**Locating a prescribed lattice parameter a within a set of crystals of space group Pmmm that contain ruthenium**

We seek a crystal with a lattice parameter a of 3.0515 Å, within 0.0400 Å, among 11 crystals of space group Pmmm that contain ruthenium. Each candidate is calculated in turn with PBE, using GPAW.

For each candidate the mean atomic mass is known in advance, as listed below.

| candidate | mean atomic mass (u) |
|---|---|
| NbCoNiRu | 77.90 |
| MnRu3 | 89.54 |
| Hf2RuWN4 | 87.24 |
| TaCoRhRu | 110.97 |
| Ta2Co3Ru3 | 105.24 |
| Ta2Ni3Ru3 | 105.15 |
| NbCoRuMo | 87.21 |
| Hf2TiRuN4 | 70.24 |
| Ta2Al3Ru3 | 93.26 |
| RuWO4 | 58.15 |
| MnPdPtRu | 114.38 |

Earlier work on crystals of space group Pmmm that contain ruthenium links the mean atomic mass to the lattice parameter a. Where the mean atomic mass is higher, the lattice parameter a is mostly larger as well. This guides the selection. The first candidate is Ta2Ni3Ru3. Its lattice parameter a comes out as 3.7404 Å. Since the result is too high, a candidate with a lower mean atomic mass is chosen. Hf2TiRuN4 has a mean atomic mass of 70.24 u and gives 3.1691 Å. A linear estimate from the last two results places the target near a mean atomic mass of 63.05 u. The closest remaining candidate is RuWO4, at 58.15 u. Its result is 2.8080 Å. The search ends without a match. The results so far and the rule that guided the search put the mean atomic mass of the wanted crystal between 58.15 u and 70.24 u. None of the untried candidates falls in that range. The closest result was that of Hf2TiRuN4, at 3.1691 Å.